Out of 12 films that contain silicon, I want one whose work function comes to 4.22 eV within 0.07 eV. The calculations use r2SCAN in the unnamed code, and I do them for one candidate at a time. For each candidate, the mean nearest-neighbour distance is known from earlier calculations:

| candidate | crystal structure | film | mean nearest-neighbour distance (Å) |
|---|---|---|---|
| Th3Si2(101) | P4/mbm | 3.6 Å | 2.78 |
| Co2PtSi6(001) | Immm | 5.8 Å | 2.27 |
| MoSiC2(11-20) | P6_3mc | 6.2 Å | 1.86 |
| WSiGe(0001) | P3_212 | 11.1 Å | 2.51 |
| BaPt4Si4(001) | I4/m | 4.6 Å | 2.49 |
| SiSn2Pb(010) | P2_1/m | 4.4 Å | 2.77 |
| Ni3SiGe2(001) | – | 9 Å, Si at the surface | 2.29 |
| HfTiMo2Si4(100) | C2/m | 12.5 Å | 2.48 |
| BaSi(100) | Cmcm | 4.9 Å | 2.80 |
| W2MoSi6(100) | C2/m | 15.6 Å | 2.56 |
| NbWSi2C4(11-20) | P3m1 | 6.3 Å | 1.89 |
| LuRu2Si2(100) | I4/mmm | 6.2 Å | 2.48 |

Earlier results for films that contain silicon show that those with a larger mean nearest-neighbour distance mostly have a smaller work function. This relation guides the choice among the candidates. I began with WSiGe(0001). Its work function comes out as 4.35 eV. Above the target, so next comes W2MoSi6(100), whose mean nearest-neighbour distance is larger at 2.56 Å. It gives 4.56 eV. Contrary to the rule, W2MoSi6(100) ends up further from the target. Mean nearest-neighbour distance does not decide everything, and the search goes on. Since the result is above the target, I picked a crystal with a larger mean nearest-neighbour distance: SiSn2Pb(010), at 2.77 Å. It gives 4.17 eV. That is within tolerance of the target, so this is the crystal the search was for.